## Screening films with (11-20) faces that contain tellurium by ionisation energy

Which of 12 films with (11-20) faces that contain tellurium has an ionisation energy of 6.53 eV, within 0.05 eV? We calculate the ionisation energy for one candidate at a time with PBE0@PBE in GPAW. These calculations start from structures relaxed with PBEsol. Known values of the band gap from earlier calculations are given for all candidates in the table below.

| candidate | crystal structure | film | band gap (eV) |
|---|---|---|---|
| ZnCdTe2(11-20) | R3m | 8.9 Å | 3.067 |
| Li2Ga2TeS3(11-20) | – | 8 Å, Te at the surface | 3.395 |
| Ge3TeSeS(11-20) | P3m1 | 4.0 Å | 2.285 |
| CaPbTe2(11-20) | R-3m | 9.0 Å | 2.651 |
| GeTe(11-20) | – | 10 Å, Ge at the surface | 1.462 |
| Cd2TeSe(11-20) | P3m1 | 8.9 Å | 2.928 |
| MgZnTe2(11-20) | R3m | 4.4 Å | 4.126 |
| NaSbTe2(11-20) | R-3m | 8.7 Å | 1.990 |
| TlBiTeSe(11-20) | R3m | 8.7 Å | 1.936 |
| Zn3TeSeS(11-20) | P3m1 | 8.1 Å | 3.517 |
| Ge2SnTe2Se(11-20) | P3m1 | 6.3 Å | 1.319 |
| NaBiTe2(11-20) | R3m | 10.5 Å | 2.150 |

Within films with (11-20) faces that contain tellurium, earlier results show that the ionisation energy is mostly higher when the band gap is larger. Candidates are chosen with this in mind.

1. Starting with Zn3TeSeS(11-20), we get 6.45 eV.
2. We need a higher value and therefore a larger band gap. The next candidate, MgZnTe2(11-20) (4.126 eV), yields 6.56 eV.

The search ends with this crystal, which meets the target after two runs.